Finding the biaxial strain in the (001) plane that gives GaAlAs2 (P-4m2) a chosen in-plane stress

The target is an in-plane stress of 2.1 GPa for GaAlAs2 (P-4m2), within 0.2 GPa, and the variable to adjust is the biaxial strain in the (001) plane. Each run was a calculation with PBEsol in GPAW. Only a fixed set of settings was available for the calculations, namely -2, -1, +1 and +2 %, so the answer has to be one of these.

A first run was made at -1 %, and the result is -1.1 GPa.

It is known that more stretching needs more tensile stress. As the result up to this point was too low, this pointed towards +2 %, which gave 2.1 GPa.

The result is within the tolerance of the target, so the search finished after two runs.